The goal is the biaxial strain in the (110) plane that brings the density of Mg2SiSnAs4 (I-4) to 4.09 g/cm³, with a tolerance of 0.01 g/cm³. The runs use PBEsol in VASP. Our setup supports runs at -3, -2, -1 and 0 % only.

The first run, at 0 %, gives 4.04 g/cm³. The current result is too low, and stretching a crystal usually lowers its density. The next run therefore uses -1 % and yields 4.09 g/cm³. The search ends at -1 % with 4.09 g/cm³, close enough to 4.09 g/cm³, after two runs.